**Searching films that contain niobium for a set surface energy**

Of 13 films that contain niobium, we looked for one with a surface energy of 0.47 J/m² to within 0.05 J/m², calculating the surface energy with CHGNet 0.3.0 in the chgnet package for one candidate at a time. Earlier calculations had given the mean nearest-neighbour distance for every candidate, as listed below.

```
candidate     crystal structure    film  mean nearest-neighbour distance (Å)
TiNbO4(100)                Cmmm   9.9 Å                               1.9508
NbAlO4(010)                Cmmm   6.5 Å                               1.8959
NbGe2(0001)              P6_222  11.4 Å                               2.6866
NbAlRu2(110)             P4/mmm   6.5 Å                               2.5977
Nb2O5(010)                 Pmmn  12.9 Å                               1.8889
NbGaO4(001)                C2/m  12.6 Å                               1.9118
NbO2(100)                  C2/m  12.4 Å                               1.9421
NbMnP(010)                 Pnma   3.6 Å                               2.3531
NbW2Mo(010)                Cmm2   6.7 Å                               2.7273
NbN(10-10)            NiAs type   5.1 Å                               2.1322
NbO(110)                  Pm-3m   6.9 Å                               2.0008
TaNbO5(100)              Pmn2_1   7.7 Å                               1.8757
NbCrP(001)                 Pnma   3.7 Å                               2.4275
```

For films that contain niobium, a larger mean nearest-neighbour distance had mostly come with a higher surface energy in earlier results, so the search followed that trend. The first candidate was NbCrP(001), with a surface energy of 1.62 J/m². This was too high, so the next candidate had a smaller mean nearest-neighbour distance: TaNbO5(100), at 1.8757 Å. It gave 0.49 J/m². This was the crystal the search had been looking for, found after two runs.